## Screening crystals of space group P-3m1 for a target mean nearest-neighbour distance

Which of 12 crystals of space group P-3m1 has a mean nearest-neighbour distance of 2.087 Å, to within 0.040 Å? To answer this, candidates are calculated one after another with PBEsol, using VASP 6.6.1.

The mean atomic mass of each candidate is already known and is listed in the following table.

```
candidate    mean atomic mass (u)
Bi2AsTe3                    145.9
KBa2Nb3O9                    49.1
Zr2RuN3                      54.3
MgCdTe2                      98.0
SrCa2S3                      44.0
HfNbC2                       73.9
CoCu2Ag3Sn6                 101.8
Mg2NbO3                      31.6
Na2ScInO4                    33.7
Fe5CuSe6                     68.0
InAu3Bi4                    192.7
SiCO4                        17.3
```

Among crystals of space group P-3m1, earlier results indicate that a higher mean atomic mass mostly goes with a larger mean nearest-neighbour distance. The selection of candidates is guided accordingly.

The first candidate is Bi2AsTe3, whose mean nearest-neighbour distance comes out as 3.073 Å. The last result is too high, so a crystal with a lower mean atomic mass was taken next: Na2ScInO4, with a mean atomic mass of 33.7 u. It gave 2.123 Å. The result matches the target of 2.087 Å, so this is the crystal that was looked for.